We sought, among 11 crystals of space group Fm-3m, a crystal with a density of 11.3 g/cm³ to within 0.4 g/cm³. Candidates were calculated one after another with PBE using VASP. The known values of the mean atomic mass for the candidates are given in the following table.

```
candidate  mean atomic mass (u)
Hf3F                     138.62
LaScCl6                   49.57
NaYHf2F6                  58.29
BePtBr6                   85.44
Au3As                    166.46
Fe3Pb                     93.68
Na6Hf                     45.20
Ti8H                      42.66
In3P                      93.86
ZnS3                      40.39
RuAs3                     81.46
```

Earlier results establish a tendency within crystals of space group Fm-3m: those with a higher mean atomic mass mostly have a higher density. The candidates were chosen with this in mind.

The calculation for ZnS3, taken first, gives 4.2 g/cm³. The value lies below the target. The next candidate, In3P, has a higher mean atomic mass of 93.86 u and gives 6.3 g/cm³. To raise the result, we selected a crystal with a higher mean atomic mass: Hf3F, at 138.62 u. Its calculation yields 11.6 g/cm³. The result for Hf3F, 11.6 g/cm³, lies within the tolerance, and the search ends after three runs.